The mean nearest-neighbour distance of Ge2BiSbTe5 (Cm) depends on the share of Te replaced by Se. We seek the setting that gives 2.87 Å, within 0.01 Å, using calculations with MACE-MPA-0 in MACE. Only the settings 0, 20, 60, 80 and 100 % may be used for runs. Intermediate values are not accessible.

The calculation at 60 %, our starting point, gives 2.70 Å.

The result lies below the target. To learn in which direction to move, we make a second run at 80 % and obtain 2.67 Å.

Since the last step went the wrong way, we reverse direction and try 0 %. This gives 2.87 Å.

This value is close enough to 2.87 Å, and the search is complete after three runs.